Which of 12 crystals that contain strontium has a formation energy of -2.204 eV/atom, within 0.090 eV/atom, was determined by calculating the formation energy of the candidates one by one with PBEsol in VASP. The following table lists the candidates together with their mean nearest-neighbour distance, taken from earlier calculations.

| candidate | mean nearest-neighbour distance (Å) |
|---|---|
| Sr2AuAs (Heusler) | 3.255 |
| SrCaZr2O6 (I-42m) | 2.169 |
| SrAgO2 (P4/mmm) | 2.232 |
| Sr2PdSe3 (Immm) | 2.661 |
| BaSrCd4As4 (C2/m) | 2.810 |
| SrCaPCl (P4/mmm) | 2.851 |
| SrAg4Se2I2 (P4/mmm) | 2.741 |
| BaSrCa2Sn2 (Pmn2_1) | 3.296 |
| SrTi2PbO6 (P4/mmm) | 2.115 |
| SrCa3As2H2 (Fmmm) | 2.539 |
| Ba3SrSi8 (R32) | 2.709 |
| SrHfFe2O6 (R32) | 1.984 |

The choice of the next candidate was based on earlier results for crystals that contain strontium, according to which a larger mean nearest-neighbour distance is mostly accompanied by a higher formation energy.

The first candidate was Sr2AuAs, for which a formation energy of -0.944 eV/atom was obtained. The value being above the target, the next candidate was Sr2PdSe3, which has a smaller mean nearest-neighbour distance (2.661 Å). It gave -1.369 eV/atom. A crystal with a smaller mean nearest-neighbour distance was required, since the result was too high. For SrAgO2, with 2.232 Å, the calculation yielded -1.584 eV/atom. Since the value exceeded the target, SrHfFe2O6, with a smaller mean nearest-neighbour distance of 1.984 Å, was calculated next, yielding -2.198 eV/atom. This crystal matches the target of -2.204 eV/atom within the tolerance and was accordingly taken as the result of the search.